This entry records a search among 10 crystals that contain selenium for one with a shear modulus of 30.5 GPa, to within 0.3 GPa. Candidates are calculated one after another using Stillinger-Weber in LAMMPS.

The volume per atom of each candidate is known from earlier calculations and is listed below.

```
candidate,structure,volume per atom (Å³)
Zn6Cd6Te2SeS9,P31m,23.90
Hg5Te2Se2S,Imm2,29.59
CdHgSeS,Pmm2,26.41
Zn5Te2SeS2,C222_1,23.96
Zn5CdTe3Se3,P3m1,26.27
Cd4Hg2Se3S3,P3m1,26.35
Zn2CdHgSe4,Pm,25.17
Zn3Te2Se,C222_1,26.45
CdHg2Se3,Cmc2_1,28.00
Zn3Te2Se,Cmc2_1,26.47
```

Previous results for crystals that contain selenium point to an opposing tendency, namely that a larger volume per atom mostly accompanies a lower shear modulus. This informs the choice.

First, Zn3Te2Se (Cmc2_1) was calculated, giving 27.7 GPa.

As the value is too low, the search moved to a smaller volume per atom, choosing Zn5CdTe3Se3 (26.27 Å³). The calculation gave 28.0 GPa.

Too low. Following the rule of thumb, Zn2CdHgSe4 was chosen next for its smaller volume per atom of 25.17 Å³, and it gave 26.2 GPa.

Against expectation, Zn2CdHgSe4 gave a result further from the target. The volume per atom does not account for everything, and the search goes on. As the value is too low, the search moved to a smaller volume per atom, choosing Zn6Cd6Te2SeS9 (23.90 Å³). The calculation gave 37.0 GPa.

The result exceeds the target. The next candidate is therefore Zn5Te2SeS2, whose volume per atom is larger at 23.96 Å³. Its result was 30.7 GPa.

Zn5Te2SeS2 meets the target of 30.5 GPa, with 30.7 GPa. The search took five runs.